## Matching a chosen effective hole mass within a set of crystals of three elements

We want to find, among 10 crystals of three elements, one with an effective hole mass of 1.14 mₑ give or take 0.07 mₑ. Each candidate is calculated in turn using VASP with LDA. Before these calculations, the crystal structures had been relaxed with PBEsol.

From earlier calculations, the minimum direct gap of every candidate is already known:

\begin{tabular}{lrr}
\hline
candidate & structure & minimum direct gap (eV) \\
\hline
MgZnSe2 & P3m1 & 1.477 \\
Ba3Y2O6 & I4/mmm & 2.526 \\
ScAlO3 & Imma & 3.433 \\
AlGa3O6 & R3 & 3.537 \\
InAlSb2 & P3m1 & 0.321 \\
Ta2ZnO6 & P4\_2/mnm & 2.716 \\
Ta2CdO6 & P4\_2/mnm & 2.675 \\
Al5BP6 & Cm & 1.399 \\
SnC2O6 & C2 & 3.209 \\
Ba3Sc2O6 & I4/mmm & 1.919 \\
\hline
\end{tabular}

Earlier results for crystals of three elements show that those with a larger minimum direct gap mostly have a larger effective hole mass. This guides which candidate to try next.

To begin, we calculate SnC2O6 and obtain 2.03 mₑ. We need to come down, so we try Ba3Sc2O6, whose minimum direct gap of 1.919 eV is smaller. The calculation gives 1.31 mₑ. A straight line through the last two results puts the target at a minimum direct gap of about 1.614 eV. Of the candidates left, MgZnSe2 comes nearest with 1.477 eV, and it gives 0.32 mₑ. This is where the search stops. Judging by the results and the guiding rule, a matching crystal would have a minimum direct gap somewhere between 1.477 eV and 1.919 eV. Among the candidates not yet tried, none lies there. The closest result so far is 1.31 mₑ, for Ba3Sc2O6.